**Locating a target minimum optical phonon frequency for Al2AsP (P3m1) by scanning the biaxial strain in the (10-10) plane**

We determine the biaxial strain in the (10-10) plane at which the minimum optical phonon frequency of Al2AsP (P3m1) reaches 67.9 cm⁻¹ within 0.3 cm⁻¹, using GFN1-xTB calculations in tblite. We considered exclusively the values -1.5, 0, +1.5 and +3 %.

We start at 0 % and obtain 67.2 cm⁻¹. The value falls short of the target. Since a single run gives no direction, we try +1.5 % next, obtaining 68.8 cm⁻¹. Between the adjacent settings 0 % and +1.5 %, the results enclose the target of 67.9 cm⁻¹. Neither lies within the tolerance, however. The best available setting is 0 %, giving 67.2 cm⁻¹. A linear estimate puts the target at roughly +0.7 %.